The task is to pick, from 14 crystals of space group Fddd, a crystal with a maximum zone-centre phonon frequency without LO shift of 694.69 cm⁻¹ within 30.00 cm⁻¹. We calculate the maximum zone-centre phonon frequency without LO shift with PBEsol in VASP, one candidate at a time.

The candidates and their known mean atomic mass are these:

\begin{tabular}{lr}
\hline
candidate & mean atomic mass (u) \\
\hline
Li2SO4 & 15.71 \\
TiSi2 & 34.68 \\
WSi2 & 80.00 \\
RuB2 & 40.90 \\
GeO2 & 34.88 \\
InOF & 49.94 \\
Ag2SO4 & 44.54 \\
Al2Ru & 51.68 \\
Na2SO4 & 20.29 \\
SnO2 & 50.24 \\
Ga2Ru & 80.17 \\
NaH2N & 9.75 \\
Tl2Ru & 169.94 \\
TaSi2 & 79.04 \\
\hline
\end{tabular}

Earlier results for crystals of space group Fddd show that those with a higher mean atomic mass mostly have a lower maximum zone-centre phonon frequency without LO shift. This guides the choice of the next candidate.

A first calculation for Ga2Ru yields a maximum zone-centre phonon frequency without LO shift of 293.82 cm⁻¹.

That falls short, so a crystal with a lower mean atomic mass is next. For Al2Ru, with a mean atomic mass of 51.68 u, we find 470.19 cm⁻¹.

The last two results, taken along a straight line, point to a mean atomic mass of about 15.42 u. Among those left, Li2SO4 with 15.71 u is nearest, and it gives 1118.54 cm⁻¹.

A linear estimate from the last two results suggests a mean atomic mass near 39.22 u. The closest remaining candidate is RuB2, at 40.90 u, which yields 692.31 cm⁻¹.

That settles the search: this crystal is the one that was looked for.